The search covers 8 films that contain selenium, with the aim of finding an ionisation energy of 5.91 eV (tolerance 0.05 eV). Candidates were calculated one after another with BEEF-vdW in VASP 6.6.1. All crystal structures were relaxed beforehand with HSE06.

The candidates and their band gaps, as obtained in earlier calculations, are as follows.

| candidate | crystal structure | film | band gap (eV) |
|---|---|---|---|
| SrAlGaSe4(101) | P4/nbm | 9.6 Å | 2.0 |
| SnPb4TeSe4(010) | R3m | 8.7 Å | 0.9 |
| Sr5TeSe4(001) | I4/m | 6.3 Å | 2.4 |
| InHgPSe(11-20) | R3m | 8.4 Å | 1.0 |
| Pb2TeSe(010) | C2/m | 11.1 Å | 0.3 |
| Zn4CdTe4Se(100) | Imm2 | 8.6 Å | 1.7 |
| Mg2Cd3Te3Se2(010) | Cm | 4.5 Å | 2.3 |
| Ba2HfSe4(100) | I4/mmm | 12.8 Å | 0.8 |

For films that contain selenium, earlier results indicate that the ionisation energy tends to be higher when the band gap is larger. This was used to select the next candidate. First, Zn4CdTe4Se(100) was calculated. The result is 5.57 eV. Too low. Moving to a larger band gap, the next candidate is Mg2Cd3Te3Se2(010) (2.3 eV), which yields 5.95 eV. This crystal meets the criterion, and the search stops here.